### Selecting from crystals of space group P3m1 by minimum direct gap

We have 11 crystals of space group P3m1 and want one with a minimum direct gap of 0.72 eV, give or take 0.08 eV. The minimum direct gap is calculated with PBEsol, using VASP 6.6.1, for one crystal at a time. Keep in mind that the structures were not relaxed with the same method: the relaxation was done with LDA. The table below lists the mean atomic mass of each candidate, which is already known.

| candidate | mean atomic mass (u) |
|---|---|
| AlGa2Sb3 | 88.6 |
| AlGa2As3 | 65.2 |
| AlGa2N3 | 34.7 |
| AlGaInAs3 | 72.7 |
| Al2GaP3 | 36.1 |
| GaInN2 | 53.1 |
| TiSi7C8 | 21.3 |
| AlGa2P3 | 43.2 |
| Al2AsP | 40.0 |
| Cd2TeSe | 107.8 |
| MgCdS2 | 50.2 |

Earlier results for crystals of space group P3m1 suggest a trend: a higher mean atomic mass usually comes with a smaller minimum direct gap. The choice of candidates follows this trend.

The search starts at AlGa2Sb3, and the minimum direct gap we obtain is 0.25 eV. The result is below the target, so the next candidate should have a lower mean atomic mass. We take AlGaInAs3, whose mean atomic mass is 72.7 u, and get 0.31 eV. That is too low, so we turn to a crystal with a lower mean atomic mass: AlGa2As3, with 65.2 u. It gives 0.87 eV. After three runs, the search ends without a match. The results so far, together with the rule that guided the search, place the wanted crystal at a mean atomic mass between 65.2 u and 72.7 u, but none of the untried candidates falls in that range. The closest result was that of AlGa2As3, at 0.87 eV.